What biaxial strain in the (0001) plane brings PtSn3S8 (R-3m) to the wanted density

At which biaxial strain in the (0001) plane does the density of PtSn3S8 (R-3m) reach 5.01 g/cm³, within 0.01 g/cm³? Calculations with PBEsol in Quantum ESPRESSO answer this. Runs are possible at -0.8, 0, +0.8 and +1.6 % and at no other setting.

Starting at 0 %, we obtain 4.94 g/cm³.

It is known that stretching a crystal usually lowers its density. Since the value so far is too low, this points the search toward -0.8 %, and that setting gives 5.01 g/cm³. This meets the target of 5.01 g/cm³ within the tolerance, and the search ends.